This entry documents a search for the pressure at which Y3Ni13B2 (P6/mmm) attains a lattice parameter a of 4.876 Å (tolerance 0.002 Å), using PBEsol in VASP. Results exist for the settings 0, 1.5, 3 and 4.5 GPa only. Intermediate settings were not computed.

The search begins at 1.5 GPa, where the result is 4.860 Å. As pressure usually shortens the lattice parameters, and the value obtained so far was too low, the search continued with 0 GPa. The result was 4.875 Å. The result is close enough to 4.876 Å, so no further runs are needed. The search took two runs.